Among 13 crystals of space group P6_3mc, one with a volume per atom of 25.18 Å³, within 0.70 Å³, was searched for by calculating candidates one by one with LAK in VASP 6.6.1. Known values of the mean atomic mass for all candidates are given in the following table.

```
candidate,mean atomic mass (u)
ZnS,48.72
CsSnP,94.20
TiSiC2,24.99
Ga4SbP3,61.70
KSnP,62.93
SiC,20.05
CuCSN,30.41
SnC,65.36
MgS,28.18
CdS,72.23
CuTeCN,54.29
LiBeSb,45.90
Ga4SbAs3,78.18
```

Earlier results for crystals of space group P6_3mc show that those with a higher mean atomic mass mostly have a larger volume per atom, and this trend guided the choice of candidates.

The first candidate, Ga4SbP3, gives a volume per atom of 23.14 Å³. With the value below the target, we turned to SnC, whose mean atomic mass is higher at 65.36 u, giving 16.62 Å³. Moving away from the target, the result of SnC shows that the mean atomic mass is not the only relevant factor. We continued with further candidates. Next, CsSnP was chosen for its higher mean atomic mass of 94.20 u, since the previous value was too low. It yields 35.46 Å³. From the last two results, a straight line meets the target at a mean atomic mass of roughly 78.46 u. Among those left, Ga4SbAs3 is nearest with 78.18 u, and its result is 25.55 Å³. Accordingly, this is the crystal being sought, found after four runs.